Calculations with PBEsol in VASP 6.6.1 are used to search 10 crystals that contain magnesium for one with a maximum zone-centre phonon frequency without LO shift of 327.2 cm⁻¹, within 20.0 cm⁻¹. Only one candidate is calculated at a time.

Earlier calculations provide the volume per atom for every candidate, as given in the following table.

| candidate | volume per atom (Å³) |
|---|---|
| MgCdSi2P4 (I-4) | 20.830 |
| Mg2TeSe (R-3m) | 22.941 |
| Mg2TiGeO6 (R3) | 9.999 |
| MgBeSe2 (P3m1) | 21.328 |
| LiMgP (Pnma) | 17.868 |
| Mg4TiSiO8 (P3m1) | 10.883 |
| MgZnO2 (P-3m1) | 9.548 |
| Mg4Te3Se (P3m1) | 31.472 |
| MgCd3S4 (P-4m2) | 24.207 |
| LiMgRhSn (F-43m) | 15.969 |

Among crystals that contain magnesium, a larger volume per atom has mostly been found to go with a lower maximum zone-centre phonon frequency without LO shift. The choice of candidates is guided accordingly.

For MgZnO2, taken first, the maximum zone-centre phonon frequency without LO shift comes out as 645.0 cm⁻¹. As the result is too high, MgCdSi2P4 is taken next, its volume per atom of 20.830 Å³ being larger. The calculation gives 477.8 cm⁻¹. From a linear estimate based on the last two results, the target should be met at a volume per atom near 30.992 Å³. The closest candidate left is Mg4Te3Se, with 31.472 Å³, for which 301.2 cm⁻¹ is obtained. Since the result falls short of the target, the next candidate should have a smaller volume per atom. MgCd3S4 is chosen (24.207 Å³), and 353.6 cm⁻¹ is obtained. On the basis of the results obtained and the rule used to guide the search, the required crystal is expected to have a volume per atom between 24.207 Å³ and 31.472 Å³. None of the candidates not yet calculated falls within this interval. The closest value found is that of Mg4Te3Se, 301.2 cm⁻¹, and the search is therefore ended after four runs.